Searching among crystals of three elements for a chosen formation energy

We want to find, among 12 crystals of three elements, one whose formation energy is −1.604 eV/atom to within 0.090 eV/atom. Each candidate is calculated in turn with PBEsol in Quantum ESPRESSO. The following table gives the mean nearest-neighbour distance of the candidates, as found in earlier calculations.

| candidate | mean nearest-neighbour distance (Å) |
|---|---|
| Sc4InN5 (C2/m) | 2.2079 |
| Y3Al4Ni (Im-3m) | 2.9873 |
| Pd2SiGe (P2_1/m) | 2.4513 |
| KCrS2 (R-3m) | 2.5789 |
| Ga2InAs3 (P3m1) | 2.4789 |
| ZrTi3Si4 (Pmmm) | 2.6314 |
| In2PN (P-4m2) | 2.2907 |
| HfTiS4 (I-4) | 2.2787 |
| AlCuSe2 (I-42d) | 2.3931 |
| LaAsO4 (I4_1/a) | 1.8348 |
| Ti3Al2Mo3 (R32) | 2.5476 |
| NaScO2 (I4_1/amd) | 2.1084 |

Since earlier results for crystals of three elements show that a larger mean nearest-neighbour distance mostly goes with a higher formation energy, this trend serves as a guide in the search.

A first calculation for Ti3Al2Mo3 yields a formation energy of −0.270 eV/atom.

Being above the target, this points to a smaller mean nearest-neighbour distance, so we try NaScO2 at 2.1084 Å. It yields −2.842 eV/atom.

A linear estimate from the last two results suggests a mean nearest-neighbour distance near 2.3198 Å. The closest remaining candidate is In2PN, at 2.2907 Å, which yields 0.025 eV/atom.

Following a straight line through the previous two results leads to a mean nearest-neighbour distance of about 2.1871 Å, so the next candidate is Sc4InN5, at 2.2079 Å. It gives −1.630 eV/atom.

That settles the search: this crystal is the one that was looked for.